## Finding the biaxial strain in the (001) plane that sets the minimum direct gap of Sr2SeSO2 (Cc)

This search finds the biaxial strain in the (001) plane for which the minimum direct gap of Sr2SeSO2 (Cc) equals 1.219 eV within 0.010 eV. Calculations: PBE+D4, CP2K. The search is limited to 0, +1, +2 and +3 %. Runs at other settings are not possible.

A first calculation at 0 % returns 1.082 eV. After a first run at the end of the range that came out too low, only one direction is left. +2 % gives 1.219 eV. That matches 1.219 eV within the tolerance, and the search is done.